## Finding the biaxial strain in the (100) plane at which SiGe2SnO8 (Imm2) reaches a chosen volume per atom

Here I looked for the biaxial strain in the (100) plane that gives SiGe2SnO8 (Imm2) a volume per atom of 9.955 Å³, allowing a deviation of 0.030 Å³. All runs used rigid-ion Morse in LAMMPS 22 Jul 2025. Keep in mind that we can only run the calculations at -1.5, 0, +1.5 and +3 %, so the answer has to be one of those settings.

I started at 0 %, which gives 9.771 Å³. The current result is too low, and stretching a crystal usually gives it more volume. Putting those two together, the next setting to try was +3 %. It gave 10.144 Å³. Drawing a straight line through the last two results puts the target at roughly +1.5 %. The closest setting I could use is +1.5 %, and it gives 9.953 Å³. That is close enough to 9.955 Å³, so no further runs were needed.